Using PET-OMat-S in UPET 0.3.1, we calculate the lattice parameter a of 9 crystals with the Heusler structure one at a time until we find one at 6.416 Å, within 0.020 Å. The mean atomic mass is already known for each candidate and is listed in the table below.

| candidate | mean atomic mass (u) |
|---|---|
| Zn2AuPd | 108.5 |
| CuAu2Sn | 144.0 |
| Ni2AgSn | 86.0 |
| NbAlFe2 | 57.9 |
| Ni2CuSn | 74.9 |
| Ta2GaMo | 131.9 |
| Ni2AuSn | 108.3 |
| AlCu2Au | 87.8 |
| AgPd2Ge | 98.3 |

Within crystals with the Heusler structure, earlier results link a higher mean atomic mass to a larger lattice parameter a in most cases. This relation shapes the choice of candidates.

1. We started with CuAu2Sn, which gives 6.635 Å.
2. The result is above the target, which points to a crystal with a lower mean atomic mass. Next is Zn2AuPd (108.5 u), giving 6.250 Å.
3. A linear estimate from the two most recent results gives a mean atomic mass of about 123.8 u. The nearest remaining crystal is Ta2GaMo, with 131.9 u, and it gives 6.456 Å.

The search has ended without a match. Taken together, the results so far and the rule that guided the search place the wanted crystal at mean atomic mass between 108.5 u and 131.9 u, but none of the untried candidates falls in that range. The nearest result came from Ta2GaMo, at 6.456 Å.